**Films that contain copper with a chosen ionisation energy**

Which of these 11 films that contain copper has an ionisation energy of 4.822 eV, within 0.060 eV? The ionisation energy is calculated with r2SCAN in the unnamed plane-wave code, one candidate at a time. The crystal structures were relaxed with PBEsol before these calculations.

From earlier calculations, the candidates have the following values of band gap.

```
candidate          crystal structure                    film  band gap (eV)
AlIn2Cu3O6(010)                 C2/m                   9.5 Å            0.5
TiCdCu2S4(100)                 I-42m                   8.2 Å            0.7
InCuO2(11-20)                    R3m                   3.4 Å            1.0
Zn2CuPbO4(110)                     –  8 Å, Pb at the surface            0.4
Hf2CoCuGe2(11-20)                R3m                   4.1 Å            0.2
CuBiS2(100)                     Pnma                  15.4 Å            0.4
GaCuSe2(110)                   I-42d                   5.9 Å            0.8
Cu2O(111)                      Pn-3m                   7.3 Å            0.8
RbCuBr3(010)                    Pbcn                  12.2 Å            0.6
In2CuAgS4(100)                   I-4                   8.4 Å            1.0
Zn2CuGeO4(110)                     –  8 Å, Ge at the surface            1.0
```

In earlier results for films that contain copper, the ones with a larger band gap mostly had a higher ionisation energy as well. This serves as a guide for the search. Starting with Zn2CuGeO4(110), the calculation gives 5.607 eV. Since the result is above the target, a crystal with a smaller band gap comes next. TiCdCu2S4(100), at 0.7 eV, gives 6.276 eV. With TiCdCu2S4(100), the result went the wrong way. The band gap alone does not decide the outcome, and the search carries on. Since the result is above the target, a crystal with a smaller band gap comes next. Zn2CuPbO4(110), at 0.4 eV, gives 4.786 eV. So this is the crystal in question, and the search stops after three runs.